The lattice parameter a of Cd4TeSe2S (Pmm2) as a function of share of Cd replaced by Zn: locating a target value

Our question concerns Cd4TeSe2S (Pmm2): which share of Cd replaced by Zn yields a lattice parameter a of 4.227 Å within 0.010 Å? We proceed by running Stillinger-Weber calculations in LAMMPS. Since calculations could be done at 0, 25, 50, 75 and 100 % only, the question must be answered among these values.

At 75 %, the starting point, the result is 4.116 Å. The result lies below the target, and the direction is not yet known, so we add a run at 50 %. It gives 4.173 Å. The linear estimate from the last two runs is about 26 %. The nearest setting we can use is 25 %, giving 4.222 Å. Since this is within the tolerance of the target value, the search is complete after three runs.